Which share of Se replaced by Te gives Zn5Se2S3 (C2) a lattice parameter a of 12.36 Å, within 0.02 Å? Calculations with PBEsol in the unnamed code settle this. We can run the calculations only at 0, 25, 50, 75 and 100 %.

We begin with 50 %, which gives 12.39 Å. This is too high, and one run does not show which way to go, so we try 100 % next. It gives 12.58 Å. The last step moves the result in the wrong direction. We turn back to 25 % and get 12.31 Å. The search ends without a match. The neighbouring settings 25 % and 50 % bracket 12.36 Å, yet both results miss the tolerance. 50 % comes closest at 12.39 Å, and linear interpolation between the two puts the target at about 41 %.